## Search over biaxial strain in the (100) plane for a chosen density of In2SiGeO7 (Cm)

Which biaxial strain in the (100) plane gives In2SiGeO7 (Cm) a density of 5.250 g/cm³, within 0.008 g/cm³? Each run is a SevenNet-0 calculation in SevenNet 0.13.0. Only the settings -1.6, -0.8, 0, +0.8 and +1.6 % are open for runs.

Run 1 at 0 % yields 5.164 g/cm³. The last result is too low, and stretching a crystal usually lowers its density. The next run therefore uses -0.8 % and gives 5.208 g/cm³. A straight line through the last two runs reaches the target at about -1.56 %. Nearest available setting: -1.6 %, giving 5.253 g/cm³. That is near enough to 5.250 g/cm³, so the search ends after three runs.